## Strain along [0001] under uniaxial stress at which Hf3N2 (R-3m) attains the wanted mean nearest-neighbour distance

At which strain along [0001] under uniaxial stress does the mean nearest-neighbour distance of Hf3N2 (R-3m) come to 2.3018 Å, within 0.0008 Å? This is answered by RPBE calculations carried out in SIESTA. Only -2, -1, 0, +1 and +2 % are supported as settings for new runs.

The calculation at -2 % yields 2.2865 Å. It is known that stretching a crystal usually moves its atoms apart. With the current value too low, -1 % was therefore chosen next, and 2.2902 Å was obtained.

Linear estimation from the last two runs gives about +2.1 %. The run is made at +2 %, the closest available, with the result 2.3018 Å. This is within the tolerance, and the search ends.